## Search over share of Zr replaced by Sn for a set density of Zr3GeO8 (I-42m)

Target: a density of 6.462 g/cm³ for Zr3GeO8 (I-42m), within 0.050 g/cm³. To get there, the share of Zr replaced by Sn is changed and each run is calculated in VASP with PBE. The available settings are 0, 33.3, 66.7 and 100 %, and no others can be run.

First run at 33.3 %: 6.164 g/cm³. With the value below target, the next run goes to 0 % to see the trend. It gives 5.838 g/cm³. A straight line through the last two runs reaches the target at about 64 %. The nearest available setting is 66.7 %, which gives 6.483 g/cm³. That is within the tolerance of the target, so the search stops here.